Which of 12 crystals of space group I-42m has a bulk modulus of 77.9 GPa, within 2.0 GPa? We calculate the bulk modulus one candidate at a time with PET-MAD-S 1.6+D3(BJ) in UPET 0.3.1. Earlier calculations give the mean nearest-neighbour distance of each candidate:

```
candidate   mean nearest-neighbour distance (Å)
Be2GaCuS4                                 2.159
AlCd2AgS4                                 2.358
Li2GaInS4                                 2.332
CdAg2SiTe4                                2.630
AlCd2AgTe4                                2.689
Zn2GaCuS4                                 2.292
CdAg2SnTe4                                2.777
AlCd2AgSe4                                2.482
CdCu2SiSe4                                2.365
Al2GaBN4                                  1.718
GaCd2CuS4                                 2.353
AlGaIn2Sb4                                2.702
```

For crystals of space group I-42m, earlier results link a larger mean nearest-neighbour distance mostly to a lower bulk modulus. This guides the selection. First, Al2GaBN4 is calculated: 227.8 GPa. Too high. A larger mean nearest-neighbour distance is needed, so CdAg2SiTe4 (mean nearest-neighbour distance 2.630 Å) is calculated, giving 47.2 GPa. A linear estimate places the target near a mean nearest-neighbour distance of 2.475 Å. The closest remaining candidate, AlCd2AgSe4 at 2.482 Å, yields 54.0 GPa. This is too low, so a crystal with a smaller mean nearest-neighbour distance follows: GaCd2CuS4 (2.353 Å), giving 70.6 GPa. From a straight line through the last two points, the target lies at a mean nearest-neighbour distance near 2.296 Å. We calculate Zn2GaCuS4 (2.292 Å) and obtain 79.0 GPa. The search stops here: this is the crystal sought.